# Search for the biaxial strain in the (100) plane at which Mg3Cd2O5 (I4/mmm) reaches a target density

The target is a density of 5.410 g/cm³ for Mg3Cd2O5 (I4/mmm), with an accepted deviation of 0.010 g/cm³. The required biaxial strain in the (100) plane is found from a series of vdW-DF-cx calculations in SIESTA. Only the settings -1.2, 0, +1.2 and +2.4 % are available for runs.

The search is started at 0 %, where 5.504 g/cm³ is found.

The value obtained so far is too high. Since stretching a crystal usually lowers its density, the next run is made with +1.2 %, which gives 5.416 g/cm³.

This result is accepted as within the tolerance, and the search is concluded.